**Longitudinal speed of sound of NaI (rock salt) as a function of share of Na replaced by Cs**

Goal: find the share of Na replaced by Cs at which NaI (rock salt) has a longitudinal speed of sound of 2.170 km/s, within 0.040 km/s. We use PBEsol calculations in Quantum ESPRESSO 7.5. The data set covers 0, 25, 75 and 100 % and no other settings.

At 25 %, the first run gives 2.474 km/s. Too high. A single run gives no direction, so we try 75 %. The result is 2.149 km/s. The target is met within the tolerance. The search ends after two runs. Interpolating between the runs gives about 71.8 % for exactly 2.170 km/s.